Locating a target basal-plane phonon-limited hole mobility at 300 K among crystals that contain tellurium

For a set of 10 crystals that contain tellurium, a candidate with a basal-plane phonon-limited hole mobility at 300 K of 98.44 cm²/(V s), within 3.00 cm²/(V s), was sought. The calculations were performed with VASP 6.6.1 and r2SCAN, one candidate at a time. The mobility also draws on other calculations: HSE06 bands from VASP, and GGA electron–phonon couplings from Quantum ESPRESSO.

Earlier calculations provide the band gap for every candidate. These values are given below.

| candidate | structure | band gap (eV) |
|---|---|---|
| Sr2TeSe | R-3m | 2.2 |
| Mg2TeSe | P3m1 | 2.4 |
| MgTe | NiAs type | 1.4 |
| Mg2TeS | R-3m | 0.9 |
| MgCdTe2 | P-4m2 | 2.0 |
| Mg2TeSe | P-4m2 | 2.5 |
| MgTe | wurtzite | 3.2 |
| B2TeC | I-42d | 0.4 |
| SrCa2Te3 | P-3m1 | 2.0 |
| Ca2TeSe | R-3m | 2.0 |

Candidates were selected with the help of earlier results for crystals that contain tellurium, which show that a larger band gap mostly coincides with a lower basal-plane phonon-limited hole mobility at 300 K.

Initially, Mg2TeSe (P3m1) was calculated, and its basal-plane phonon-limited hole mobility at 300 K was found to be 49.56 cm²/(V s). As the value was too low, Sr2TeSe was taken next because of its smaller band gap of 2.2 eV. A value of 46.86 cm²/(V s) was obtained. The value for Sr2TeSe runs against the assumed trend and lies further from the target, which shows that more than the band gap is involved. Further candidates were considered. As the value was too low, MgCdTe2 was taken next because of its smaller band gap of 2.0 eV. A value of 49.31 cm²/(V s) was obtained. A crystal with a smaller band gap was required, since the result was too low. For MgTe (NiAs type), with 1.4 eV, the calculation yielded 22.75 cm²/(V s). With MgTe (NiAs type), the result departed from the target despite the rule of thumb, so the band gap is evidently not decisive on its own. The search was then continued. Since the value fell short of the target, Mg2TeS, with a smaller band gap of 0.9 eV, was calculated next, yielding 99.54 cm²/(V s). This crystal matches the target of 98.44 cm²/(V s) within the tolerance and was accordingly taken as the result of the search.